Setting the density of states near the Fermi level of ZrFe2Si2 (I4/mmm) by biaxial strain in the (001) plane

At what biaxial strain in the (001) plane does the density of states near the Fermi level of ZrFe2Si2 (I4/mmm) reach 0.54 states/eV per atom, within 0.02 states/eV per atom? We answer this with rev-vdW-DF2 calculations in CP2K 2026.2. Only -2.4, -1.2, 0, +1.2 and +2.4 % can be used as settings for the runs.

Starting at 0 %, we obtain 0.72 states/eV per atom.

Too high, but a single run gives no direction, so we added a run at +2.4 %. It gives 0.55 states/eV per atom.

That meets the tolerance, and the search finishes after two runs.